We search 12 crystals of space group Amm2 for a minimum direct gap of 3.601 eV within 0.100 eV. The minimum direct gap of each candidate is calculated separately with PBEsol in Quantum ESPRESSO 7.5.

The table below gives the volume per atom of each candidate. All values come from earlier calculations.

| candidate | volume per atom (Å³) |
|---|---|
| Zr2HfTiS8 | 22.96 |
| Zr2HfTiO8 | 10.73 |
| MgSiP2O8 | 10.27 |
| NbGaPb2O6 | 12.66 |
| Mg2Cd2TeSeS2 | 26.83 |
| Al4SbAs2P | 23.71 |
| Ba2HfTiO6 | 13.61 |
| PbTiO3 | 12.29 |
| SrCaZr2O6 | 14.10 |
| SrHf2PbSe6 | 26.36 |
| ZnCdSn4O10 | 13.66 |
| SrCa3Zn2As4 | 28.17 |

Earlier results are available for crystals of space group Amm2. They show that the minimum direct gap mostly falls as the volume per atom rises, so a larger volume per atom points to a smaller minimum direct gap. This guides the selection.

For Zr2HfTiS8, the first candidate, the minimum direct gap is 1.087 eV.

The value lies below the target. The next choice is MgSiP2O8, with a smaller volume per atom of 10.27 Å³. It gives 3.572 eV.

This crystal meets the target within the tolerance. The search is complete.